### Finding the share of Si replaced by Sn that gives Si3Ge3N8 (Pm) a chosen formation energy

The aim here is to find the share of Si replaced by Sn at which Si3Ge3N8 (Pm) has a formation energy of -0.319 eV/atom, within 0.050 eV/atom. The formation energy was calculated with PBEsol in Quantum ESPRESSO. The setting can take only the values 0, 33.3, 66.7 and 100 %, and no other values were available for the calculations.

We started at 100 %, which gives 0.059 eV/atom. Because the first run was made at an extreme setting and its value came out too high, the search can move in one direction only. With 33.3 %, the result is -0.417 eV/atom. The values at 33.3 % and 100 % lie on either side of the target, so we tried 66.7 %, which lies between them, and obtained -0.189 eV/atom. The target of -0.319 eV/atom lies between the results for the neighbouring settings 33.3 % and 66.7 %, but neither result is within the tolerance. The closest is 33.3 %, with -0.417 eV/atom. A straight line between the two results reaches the target at about 48 %.